Aim: to find the biaxial strain in the (001) plane at which the in-plane stress of K2PtBr4 (P4/mmm) reaches -0.83 GPa, within 0.07 GPa. Method: LAK calculations in VASP. The available settings are limited to -2, -1, +1 and +2 %, and each run uses one of these.

Run 1, at +1 %, gives 0.34 GPa. At this stage the result is too high, and more stretching needs more tensile stress. Setting -1 % is therefore run next. It gives -0.39 GPa.

Drawing a straight line through the two latest results puts the target near -2.2 %, so the next run is at -2 %. It gives -0.84 GPa. This meets the target of -0.83 GPa within the tolerance, and the search stops here.